# Adjusting the minimum direct gap of Ge2Bi2Te5 (Cm) by biaxial strain in the (100) plane

Using PBE in VASP, we look for the biaxial strain in the (100) plane at which Ge2Bi2Te5 (Cm) reaches a minimum direct gap of 0.331 eV, allowing a deviation of 0.005 eV. The calculations can only be run at the following settings: -2, -1, 0, +1 and +2 %.

The search begins at 0 %, where the value is 0.366 eV. This value lies above the target. One run alone does not tell us in which direction to go, so we try −1 % next and obtain 0.389 eV. The value moved away from the target, so the next setting is +1 %, on the opposite side. The result is 0.334 eV. Since this lies within the tolerance, no further runs are needed. In total the search took three runs.